The question here is which of 10 crystals of space group Pnma that contain silicon has an entropy at 298 K of 32 J/(K·mol of atoms), within 1 J/(K·mol of atoms). The entropy at 298 K is calculated one candidate at a time with PBEsol in VASP 6.6.1. The table below gives the volume per atom of the candidates, as obtained in earlier calculations.

| candidate | volume per atom (Å³) |
|---|---|
| PtSi | 14.89 |
| HfPtSi | 15.75 |
| TiNiSi | 12.80 |
| LuPtSi | 17.41 |
| TiPdSi | 14.45 |
| TiPtSi | 14.54 |
| ZrSi | 17.31 |
| TaPdSi | 14.75 |
| PdSi | 14.54 |
| HfFeSi | 14.11 |

Since earlier results for crystals of space group Pnma that contain silicon show that a larger volume per atom mostly goes with a higher entropy at 298 K, the volume per atom serves as a guide in this search.

For PdSi, the first crystal calculated, the result is 29 J/(K·mol of atoms).

This is too low, so a crystal with a larger volume per atom is next: HfPtSi, whose volume per atom is 15.75 Å³. It gives 31 J/(K·mol of atoms).

This is the crystal that was looked for, so the search ends here.